NiSi (Pnma): locating the biaxial strain in the (001) plane that yields a chosen density

For NiSi (Pnma), the biaxial strain in the (001) plane is sought at which the density equals 5.85 g/cm³ to within 0.01 g/cm³. The density is calculated with PET-OMat-S using UPET 0.3.1. No settings other than 0, +1, +2 and +3 % could be computed in this series.

The initial run at 0 % returned 5.95 g/cm³. The present result is too high, and because stretching a crystal usually lowers its density, the appropriate side of the range is clear. The next run, at +1 %, returned 5.90 g/cm³.

The last two results, joined by a straight line, indicate roughly +2.0 %. At +2 %, the closest setting, the result was 5.84 g/cm³. The target is thus met within the tolerance, and the search concludes.